# A worked example: setting the mean nearest-neighbour distance of RuSi (P2_13) through the share of Si replaced by Ge

Here the aim is to adjust the share of Si replaced by Ge until the mean nearest-neighbour distance of RuSi (P2_13) comes within 0.003 Å of 2.435 Å. Each run is a calculation with r2SCAN in the unnamed code. Only the settings 0, 25, 50, 87.5 and 100 % are available for the calculations.

Our starting point is 100 %, which gives 2.448 Å. Since the first run sat at the edge of the available settings and its value was too high, the remaining settings all lie on one side. Of these, 87.5 % is tried next and gives 2.437 Å. This is within the tolerance of the target, so the search ends here after two runs.